Question: which of 11 crystals of three elements has a mean nearest-neighbour distance of 2.7299 Å, within 0.0300 Å? Method: revTPSS in VASP, one candidate per run.

Each candidate is listed below with its mean atomic mass, which is already known.

| candidate | structure | mean atomic mass (u) |
|---|---|---|
| ScAlN2 | P-4m2 | 25 |
| LuNbO4 | P-4m2 | 55 |
| VMo4Si10 | I4/mmm | 48 |
| CaSb2O6 | P-31m | 42 |
| MgPtSb | half-Heusler | 114 |
| In2CdS4 | spinel | 67 |
| ZrHfO4 | R-3m | 56 |
| CaZn2P2 | P-3m1 | 47 |
| LaYSb2 | P4/mmm | 118 |
| Al3InO6 | R3 | 29 |
| Si2Ge3Sn5 | Cm | 87 |

Earlier data on crystals of three elements link the mean atomic mass to the mean nearest-neighbour distance. A higher mean atomic mass there mostly means a larger mean nearest-neighbour distance. This directs the search.

1. The first candidate is VMo4Si10. Its mean nearest-neighbour distance comes out at 2.5680 Å.
2. The result is below the target. The next candidate should have a higher mean atomic mass. ZrHfO4, at 56 u, gives 2.1890 Å.
3. The run for ZrHfO4 went the wrong way. The mean atomic mass evidently does not settle the outcome by itself. To bring the result up, a crystal with a higher mean atomic mass is needed, and Si2Ge3Sn5, with a mean atomic mass of 87 u, gives 2.5265 Å.
4. By a straight line through the last two results, the target lies at a mean atomic mass of about 106 u. Among those not yet calculated, MgPtSb is closest, with 114 u. Its result is 2.7187 Å.

This crystal is the one sought. The search ends.